This entry records a search for the biaxial strain in the (100) plane at which CuBiTeSe (Pmc2_1) has a mean nearest-neighbour distance of 2.6004 Å, to within 0.0005 Å. All runs use revPBE in SIESTA 5.4.2. No settings other than 0, +1, +2 and +3 % could be computed in this series.

The series began at 0 %, with a result of 2.5967 Å. The present result is too low, and because stretching a crystal usually moves its atoms apart, the appropriate side of the range is clear. The next run, at +1 %, returned 2.6003 Å. This result falls within the accepted tolerance around the target of 2.6004 Å. No further setting was tested.